How the strain along [0001] under uniaxial stress sets the maximum zone-centre phonon frequency without LO shift of SiGe3 (P-6m2)

Calculations with Tersoff, run in LAMMPS, are used to find the strain along [0001] under uniaxial stress that brings the maximum zone-centre phonon frequency without LO shift of SiGe3 (P-6m2) to 482.57 cm⁻¹, allowing 2.00 cm⁻¹ either way. The calculations can only be run at a fixed set of settings, however: -2, -1, 0, +1 and +2 %.

The first run, at 0 %, gives 498.16 cm⁻¹.

That is too high, and a single run does not show which way to go, so a second is made at +2 %. It gives 478.84 cm⁻¹.

With the target caught between the runs at 0 % and +2 %, the natural next step is +1 %, between the two, which yields 488.67 cm⁻¹.

The search ends without a match. The target of 482.57 cm⁻¹ lies between the results for +1 % and +2 %, which are neighbouring settings, but neither comes within the tolerance. The closer of the two is +2 %, at 478.84 cm⁻¹, and a straight line between the two results would reach the target at about +1.6 %.